Out of 11 crystals of space group P3, which has a formation energy of -0.743 eV/atom, within 0.080 eV/atom? I computed candidates one after another with r2SCAN in VASP 6.6.1.

Each candidate's mean nearest-neighbour distance, from earlier calculations:

\begin{tabular}{lr}
\hline
candidate & mean nearest-neighbour distance (Å) \\
\hline
Si2GeSnTe8 & 2.550 \\
Si2Sb3AsO14 & 1.775 \\
Ta3Nb3C2N & 2.170 \\
Ca3Ag3AsP2 & 2.776 \\
Si2GeSnS8 & 2.150 \\
HfTiSi2O8 & 1.659 \\
SiSn3O8 & 1.798 \\
Ti2GeSnO8 & 1.785 \\
Ta2WN3 & 2.064 \\
Ta2NbN3 & 2.085 \\
Ta3Mo3C2N & 2.115 \\
\hline
\end{tabular}

For crystals of space group P3, previous calculations show mean nearest-neighbour distance and formation energy mostly rising together: a larger mean nearest-neighbour distance, a higher formation energy. The choice follows from that.

First candidate Si2GeSnTe8, result 0.207 eV/atom. Above the target. A smaller mean nearest-neighbour distance is tried with Ta3Nb3C2N (2.170 Å), which gives -0.797 eV/atom. This crystal fits, so the search stops.